Calculations with PET-MAD-S 1.6 in UPET 0.3.1 were used to find at which pressure the mean nearest-neighbour distance of Al5In2BN8 (P3m1) came to 1.8389 Å, within 0.0006 Å. The runs were restricted to the following settings: 0, 1.5, 3 and 4.5 GPa.

The run at 0 GPa came first and gave 1.8516 Å.

The value so far was too high. Since pressure usually brings the atoms closer together, the next run used 3 GPa, which gave 1.8432 Å.

A linear estimate from the last two runs gave about 4.5 GPa, and the calculation was therefore made at 4.5 GPa, the nearest setting, yielding 1.8392 Å.

This met the tolerance, and the search stopped after three runs.

Each of the runs described above appears in the table below, in the order in which it was made.

```
pressure (GPa)  mean nearest-neighbour distance (Å)
0                                            1.8516
3                                            1.8432
4.5                                          1.8392
```